Question: which of these 14 crystals of three elements reaches a maximum atomic spin moment of 3.03 μB, within 0.20 μB? I answer it by calculating candidates one by one with PBE+U in VASP.

I start from the volumes per atom found in earlier calculations, listed here for each candidate.

| candidate | structure | volume per atom (Å³) |
|---|---|---|
| Sr2Mn2O5 | Pbam | 13.3 |
| Eu2CdSi3 | Fddd | 24.0 |
| Na2Cr9O19 | C2/m | 11.3 |
| Eu4ZrAl15 | R-3m | 20.2 |
| Mn3SiO5 | C2/m | 12.0 |
| RbMn2F5 | Imma | 17.7 |
| Cr3BiF12 | Im-3m | 16.9 |
| CrInF5 | Cmcm | 15.8 |
| Gd3Fe3Pb4 | I-43d | 24.5 |
| Mn3Cd2O8 | C2/m | 11.9 |
| LuNiO3 | Pnma | 10.5 |
| Eu3BiSb5 | P2_1/m | 31.1 |
| Fe2Sb3O7 | Cmc2_1 | 14.2 |
| EuCrAl3 | P6_3/mmc | 19.6 |

Earlier results for crystals of three elements show that those with a larger volume per atom mostly have a larger maximum atomic spin moment. I use this to choose the next candidate. I begin with LuNiO3 and get a maximum atomic spin moment of 1.33 μB. To bring the value up I need a larger volume per atom, so I calculate CrInF5 (15.8 Å³) and find 3.78 μB. The straight line through the last two results crosses the target at a volume per atom of about 14.2 Å³. I therefore calculate Fe2Sb3O7 (14.2 Å³), which gives 3.73 μB. To bring the value down I need a smaller volume per atom, so I calculate Mn3Cd2O8 (11.9 Å³) and find 3.20 μB. This crystal meets the requirement, and the search ends.